We looked for a crystal among 10 crystals that contain niobium whose formation energy is -1.33 eV/atom, within 0.07 eV/atom, calculating one candidate at a time using PBEsol in VASP.

Below, each candidate is listed with its mean nearest-neighbour distance as found in earlier calculations.

| candidate | structure | mean nearest-neighbour distance (Å) |
|---|---|---|
| NbSbO4 | Cmmm | 2.03 |
| Nb4VN5 | I4/mmm | 2.13 |
| Ti2NbVSi4 | Pmmm | 2.54 |
| Li2NbBiS6 | R-3 | 2.45 |
| TaNbAg2O6 | P4/m | 2.09 |
| TaNbCo9W | R3m | 2.45 |
| NbWSe4 | Cmmm | 2.50 |
| TaNbCr2O8 | Imm2 | 1.93 |
| Nb2Mo3 | C2/m | 2.70 |
| SrLi2TaNbSe7 | Cmmm | 2.60 |

Within crystals that contain niobium, the mean nearest-neighbour distance and the formation energy have mostly risen together in earlier results: a larger mean nearest-neighbour distance, a higher formation energy. That helps decide where to look. A first calculation for NbWSe4 yields a formation energy of -0.38 eV/atom. Too high, so we looked for a smaller mean nearest-neighbour distance. The choice is Nb4VN5, whose mean nearest-neighbour distance is 2.13 Å, and the result is -1.20 eV/atom. A straight-line estimate through the last two results lands at a mean nearest-neighbour distance of about 2.07 Å. Since TaNbAg2O6, at 2.09 Å, is closest among the rest, it was run next and gave -1.98 eV/atom. No match found. The guiding rule and the data gathered point to a mean nearest-neighbour distance from 2.09 Å to 2.13 Å, and none of the remaining candidates has one in that interval. Closest so far: Nb4VN5, with -1.20 eV/atom.